We look for a crystal among 10 crystals that contain aluminium with a band gap of 1.463 eV, to within 0.060 eV. Each candidate is calculated separately, using PBEsol+D3 in GPAW. The geometries used here come from an earlier relaxation with r2SCAN. We already have the mean atomic mass for all candidates, as listed here.

<table>
<tr><th>candidate</th><th>structure</th><th>mean atomic mass (u)</th></tr>
<tr><td>InAlSb2</td><td>R3m</td><td>96.3</td></tr>
<tr><td>AlGa2Sb3</td><td>Cm</td><td>88.6</td></tr>
<tr><td>Al6PN5</td><td>Cm</td><td>21.9</td></tr>
<tr><td>MgAl2C2</td><td>P-3m1</td><td>20.5</td></tr>
<tr><td>AlIn3O6</td><td>Cm</td><td>46.7</td></tr>
<tr><td>Al3InAs4</td><td>Amm2</td><td>61.9</td></tr>
<tr><td>Al5In3</td><td>P2/m</td><td>59.9</td></tr>
<tr><td>AlInSbN</td><td>P-4m2</td><td>69.4</td></tr>
<tr><td>AlGaIn4Bi4P2</td><td>C222</td><td>121.2</td></tr>
<tr><td>AlGa2P3</td><td>Cm</td><td>43.2</td></tr>
</table>

The search is guided by a trend seen in earlier results for crystals that contain aluminium. Those with a higher mean atomic mass mostly have a smaller band gap.

1. For the first candidate, Al3InAs4, the calculation gives 1.120 eV.
2. Since the value is too low, we pick AlGa2P3, whose mean atomic mass is lower at 43.2 u. The calculation gives 1.473 eV.

That settles it after two runs: this crystal is the one we were looking for.